Locating the strain along [010] under uniaxial stress at which TaNb2VO8 (Cmmm) reached the desired mean nearest-neighbour distance

In this section, the strain along [010] under uniaxial stress was sought at which the mean nearest-neighbour distance of TaNb2VO8 (Cmmm) reached 1.987 Å to within 0.001 Å. The runs were made with PBEsol in SIESTA. No settings other than -0.75, 0, +0.75 and +1.5 % could be used for the runs.

Starting at 0 %, the calculation gave 1.982 Å.

The value obtained so far was too low. Since stretching a crystal usually moves its atoms apart, the next run used +0.75 %, which gave 1.987 Å. It fell within the tolerance, so the search stopped at this point.